At which pressure does the band gap of GeTe (R3m) reach 0.313 eV, within 0.010 eV? We answer this with PBE calculations in GPAW 26.7.0. We can run the calculations only at 0, 1, 2 and 4 GPa.

Our first run uses 2 GPa and returns 0.443 eV.

The value is too high. With only one run we cannot tell the direction, so a second run at 0 GPa follows and gives 0.556 eV.

Fitting a straight line to the last two runs puts the target near 4.3 GPa. We take 4 GPa, the closest setting, which yields 0.312 eV.

With this result inside the tolerance, the search is complete.